This search covers 11 films with (110) faces. The target ionisation energy is 5.7 eV, within 0.1 eV. Candidates are calculated one after the other with PBE+D3 in GPAW 26.7.0. Before these calculations, the structures had been relaxed with PBEsol. For each candidate, earlier calculations provide the band gap. These values are listed below.

| candidate | crystal structure | film | band gap (eV) |
|---|---|---|---|
| HgS(110) | zinc blende | 18.7 Å | 0.3 |
| ZnSe(110) | – | 12 Å, Se at the surface | 1.8 |
| ZnCl2(110) | I-42d | 9.7 Å | 3.8 |
| MgCdSe2(110) | I-42d | 4.2 Å | 2.5 |
| Zn3TeSe2(110) | – | 12 Å, Te at the surface | 1.5 |
| ZnSnSbP(110) | – | 9 Å, P at the surface | 0.3 |
| Ga2AsP(110) | I-42d | 9.8 Å | 0.8 |
| Si2N2O(110) | Cmc2_1 | 9.4 Å | 3.7 |
| ZnSnP2(110) | I-42d | 7.9 Å | 0.7 |
| MgSiAs2(110) | I-42d | 12.6 Å | 1.0 |
| InCuSe2(110) | I-42d | 8.2 Å | 0.7 |

Guide for the search: in earlier results for films with (110) faces, the ionisation energy is mostly higher where the band gap is larger.

Run 1 is for MgCdSe2(110). It gives 6.0 eV. Above the target. Next candidate: ZnSe(110), with a smaller band gap of 1.8 eV. Result: 5.6 eV. This crystal meets the target. The search is complete.